Finding the strain along [100] under uniaxial stress that gives Ba2SrTi3O9 (Cmmm) a chosen volume per atom

Problem: find the strain along [100] under uniaxial stress for which the calculated volume per atom of Ba2SrTi3O9 (Cmmm) lies within 0.02 Å³ of 13.01 Å³. Method: SevenNet-l3i5, in SevenNet 0.13.0. Only the following settings are available for runs: -2.4, -1.2, 0, +1.2 and +2.4 %.

Starting at +1.2 %, we find 12.93 Å³.

At this stage the value is too low. Physics helps with the next step: stretching a crystal usually gives it more volume. We therefore choose +2.4 %, which gives 13.01 Å³. Since this is within the tolerance, the search is finished after two runs.